### Mg3Zn2O5 (R-3m): setting the minimum direct gap by adjusting the strain along [0001] under uniaxial stress

The aim was a minimum direct gap of 3.139 eV for Mg3Zn2O5 (R-3m), within 0.020 eV, by adjusting the strain along [0001] under uniaxial stress. All runs were PBE calculations in SIESTA. For the geometries, I used structures that had been relaxed with PBEsol beforehand. Bear in mind that the only settings available for runs are -3, -1.5, 0, +1.5 and +3 %.

The first run, at 0 %, gave 2.993 eV. This falls short of the target. With only one point it is unclear in which direction to move, so the next run was at −3 %, which gave 3.150 eV. That falls within the tolerance, so no further runs were needed.